Question: at which share of V replaced by Cr does the lattice parameter a of V3Si (Pm-3n) reach 4.472 Å, within 0.009 Å? Calculations with PBEsol in CP2K are used to find out. We can set up runs at 0, 16.7, 50, 83.3 and 100 % and at no other setting.

Beginning with 0 %, the value comes out at 4.656 Å. With the first run at the end of the range and the result too high, the search can only go one way. 50 % comes next and gives 4.554 Å.

Drawing a straight line through the two latest results points to roughly 90 %. At 83.3 %, the nearest setting, the value is 4.494 Å. On a linear estimate the target lies at about 96 %. The closest setting that can be run is 100 %: 4.468 Å. Close enough to 4.472 Å. Stopped after four runs.

Each run from the steps above appears here in sequence.

| share replaced (%) | a (Å) |
|---|---|
| 0 | 4.656 |
| 50 | 4.554 |
| 83.3 | 4.494 |
| 100 | 4.468 |